We seek the pressure that brings the lattice parameter a of SnBiSbS4 (I-4m2) to 5.673 Å, within 0.005 Å, using optB88-vdW calculations in CP2K. Runs can be made only at 0, 1, 2 and 3 GPa.

Starting at 0 GPa: 5.735 Å. The value is too high. Given that pressure usually shortens the lattice parameters, the appropriate next setting is 1 GPa. The run with 1 GPa gives 5.702 Å. The linear estimate is about 1.9 GPa, and the nearest setting available is 2 GPa. It gives 5.671 Å. This is close enough to the target, and the search ends here after three runs.

Table of runs, in the order performed:

| pressure (GPa) | a (Å) |
|---|---|
| 0 | 5.735 |
| 1 | 5.702 |
| 2 | 5.671 |